The aim is to identify, among 10 crystals of the CdI2 type, a crystal whose density is 5.74 g/cm³ to within 0.20 g/cm³. Candidates are calculated one after another with RPBE+D4 using GPAW 26.7.0.

The candidates and their known mean atomic mass are as follows.

```
candidate  mean atomic mass (u)
SnSe2                        92
SnS2                         61
PtSe2                       118
TiSe2                        69
ZrS2                         52
PtS2                         86
TaSe2                       113
TaS2                         82
TiS2                         37
ZrSe2                        83
```

In earlier results for crystals of the CdI2 type, the density was mostly higher when the mean atomic mass was higher. This tendency is used to select among the candidates.

TaSe2 is taken first. Its density comes out as 9.01 g/cm³. As the result exceeds the target, the next candidate should have a lower mean atomic mass. ZrSe2, with 83 u, yields 5.71 g/cm³. As the result falls within the tolerance, this crystal is the one the search was for.